The aim was to find, among 11 crystals of space group C2/m, a crystal whose degree of spin polarisation near the Fermi level is 41 % to within 3 %. Each candidate was calculated separately using PBEsol in CP2K.

Below, the candidates are listed with their mean atomic mass, known in advance.

| candidate | mean atomic mass (u) |
|---|---|
| Fe5Co2 | 57 |
| CaZrMn4Si4 | 46 |
| Fe3Ni2Pt | 80 |
| CaTiMn4Si4 | 42 |
| Cr2GaAuO4 | 54 |
| Fe5Ni2 | 57 |
| FeCo2Ni | 58 |
| CaHfMn4Si4 | 55 |
| SrZrFe4Ge4 | 69 |
| VCr2Te4 | 95 |
| Fe2Co3 | 58 |

Earlier results for crystals of space group C2/m show that those with a higher mean atomic mass mostly also have a higher degree of spin polarisation near the Fermi level, and this is used to guide the choice of candidates. The first candidate is SrZrFe4Ge4, with a calculated degree of spin polarisation near the Fermi level of 14 %. That is too low, so the next candidate should have a higher mean atomic mass: Fe3Ni2Pt, at 80 u. It gave 43 %. This is the crystal in question, and the search ends after two runs.